The question is which pressure brings the density of states near the Fermi level of In3Cu5O4 (Pm) to 0.196 states/eV per atom within 0.003 states/eV per atom. I calculate this with PBEsol in VASP. I can give results for 0, 2, 4, 6 and 8 GPa only, since these are the settings at which runs are possible.

My first run is at 0 GPa and yields 0.122 states/eV per atom. The first run uses the setting at one end of the range and gives a value that is too low. Only settings on one side remain, so 2 GPa comes next. It gives 0.166 states/eV per atom. Drawing a straight line through the last two results, I expect the target at about 3.4 GPa. At 4 GPa, the nearest setting, I get 0.191 states/eV per atom. Still short of the target, though on the right track, I continue to 8 GPa and obtain 0.216 states/eV per atom. The results at 4 GPa and 8 GPa bracket the target. At 6 GPa, between the two, I get 0.205 states/eV per atom. The search ends without a match. The target, 0.196 states/eV per atom, falls between the results for the neighbouring settings 4 GPa and 6 GPa, and neither result is within the tolerance. My best run is 4 GPa, with 0.191 states/eV per atom. A linear estimate between the two gives about 4.7 GPa.